## Matching a target minimum direct gap within a set of crystals that contain tin

The task is to find, among 13 crystals that contain tin, a crystal with a minimum direct gap of 1.88 eV, within 0.10 eV. Each candidate is calculated in turn with LDA in SIESTA 5.4.2. The crystal structures were relaxed beforehand with PBE. For every candidate, the mean atomic mass is already known and listed here.

```
candidate,mean atomic mass (u)
MgSnAs2 (I-42d),73.2
Mg3ZrSn2O9 (P-3m1),36.4
ZnSnO3 (R3c),46.4
SrSc2SnO6 (R3),39.2
Sn5Te2SeS2 (I4mm),99.2
Ba2ZrSnO6 (P4/mmm),58.1
SnC2O6 (C222),26.5
WSnO5 (Pm),54.6
Ba4TiSn3O12 (Im-3m),57.3
SrCaSn2O6 (P4/mmm),46.1
SrCaTiSnO6 (I-4),39.0
Si2SnO6 (C222),30.1
BaSc2SnO6 (R3),44.2
```

In earlier results for crystals that contain tin, mean atomic mass and minimum direct gap mostly move in opposite directions: a higher mean atomic mass tends to mean a smaller minimum direct gap.

1. First up is WSnO5. Its minimum direct gap is 0.86 eV.
2. Since the result is below the target, we pick a crystal with a lower mean atomic mass, namely Mg3ZrSn2O9 (36.4 u). It gives 1.48 eV.
3. Too low. We move to Si2SnO6, whose mean atomic mass is lower at 30.1 u, and get 3.11 eV.

This search ends without a hit. The guiding rule, together with the three runs made, suggests a mean atomic mass somewhere from 30.1 u to 36.4 u, yet every candidate left to try sits outside that range. The nearest value came from Mg3ZrSn2O9, at 1.48 eV.